At which strain along [001] under uniaxial stress does the volume per atom of TiVCN (P4/mmm) reach 9.213 Å³, within 0.010 Å³? I answer this with PBEsol calculations in GPAW. Runs are possible at -2, -1, 0, +1 and +2 %, and at no settings outside this list.

The first run, at 0 %, gives 9.156 Å³. The value so far is too low. Since stretching a crystal usually gives it more volume, I moved to +1 %, which gave 9.213 Å³. With that, the target is met and no further runs are needed.